This section concerns the biaxial strain in the (0001) plane needed for the density of MnS (R-3m) to reach 4.304 g/cm³, within a tolerance of 0.009 g/cm³. I ran SevenNet-0 calculations in SevenNet at successive settings. Calculations can be carried out only at the following settings: -1.6, -0.8, 0, +0.8 and +1.6 %.

I started the search at 0 %, which gave 4.289 g/cm³. The value obtained so far was too low. Since stretching a crystal usually lowers its density, I chose -1.6 % as the next setting, which gave 4.376 g/cm³.

I next ran at -0.8 %, between -1.6 % and 0 %, whose results bracket the target. This gave 4.332 g/cm³. For the adjacent settings -0.8 % and 0 %, the results enclose 4.304 g/cm³ but remain outside the tolerance. I found the closest agreement for 0 %, with 4.289 g/cm³. Linear interpolation between -0.8 % and 0 % suggests that the target corresponds to about -0.28 %.

The complete sequence of runs described above is listed in the following table.

| strain (%) | density (g/cm³) |
|---|---|
| 0 | 4.289 |
| -1.6 | 4.376 |
| -0.8 | 4.332 |